Among 12 crystals that contain copper, a crystal with a maximum zone-centre phonon frequency without LO shift of 729.0 cm⁻¹, within 10.0 cm⁻¹, was sought. Candidates were calculated one after another with HSE06 in the unnamed plane-wave code.

The mean nearest-neighbour distance of each candidate was already known from earlier calculations and is listed below.

```
candidate            mean nearest-neighbour distance (Å)
MgScCu2 (Heusler)                                   2.78
Ti3Co2Cu (P4/mmm)                                   2.57
GaCuO2 (R-3m)                                       1.89
Zr3Al3NiCu2 (P-62m)                                 2.56
ZnCu2SiS4 (Pmn2_1)                                  2.21
Zr3Al3Cu2Rh (P-62m)                                 2.58
V7Cu (I4/mmm)                                       2.51
CuAu2Sn3 (R-3c)                                     2.71
CoCu3 (Cu3Au type)                                  2.58
In3Cu2 (P-3m1)                                      2.74
CaCuAs (P6_3/mmc)                                   2.66
NbCu6Mo (P4/mmm)                                    2.55
```

Among crystals that contain copper, earlier results had shown that a larger mean nearest-neighbour distance was mostly accompanied by a lower maximum zone-centre phonon frequency without LO shift. I used this to choose the next candidate.

The first candidate was MgScCu2, whose maximum zone-centre phonon frequency without LO shift came out as 267.5 cm⁻¹.

This was too low, so a crystal with a smaller mean nearest-neighbour distance was tried next: ZnCu2SiS4, with a mean nearest-neighbour distance of 2.21 Å. It gave 531.4 cm⁻¹.

The result was too low. A candidate with a smaller mean nearest-neighbour distance was therefore chosen, GaCuO2 at 1.89 Å, and it gave 729.6 cm⁻¹.

The search therefore ended with this crystal, which came within the tolerance of the target.